Matching a target density within crystals of space group P-4m2

Aim: among 11 crystals of space group P-4m2, find one with a density of 4.12 g/cm³, within 0.20 g/cm³. Candidates are calculated one by one with PET-OMAD-S in UPET 0.3.1.

Below, the mean atomic mass of each candidate, known in advance.

| candidate | mean atomic mass (u) |
|---|---|
| Ti2NiPtGe2 | 82 |
| InBN2 | 38 |
| ZrTi3O8 | 30 |
| Pb2TeSe | 155 |
| TaBiO4 | 76 |
| Al2Ga2As3P | 56 |
| MoSiC2 | 37 |
| TaNbRu2Sb2 | 120 |
| InBSb2 | 92 |
| Ga3AlN4 | 37 |
| In3CuSb2Te2 | 113 |

Earlier results for crystals of space group P-4m2 show that a higher mean atomic mass mostly goes with a higher density, which guides the choice.

First candidate: MoSiC2, with a density of 5.35 g/cm³. To come down, the next choice is ZrTi3O8, whose mean atomic mass of 30 u is lower. It gives 4.18 g/cm³. With this result the search has found its crystal, after two runs.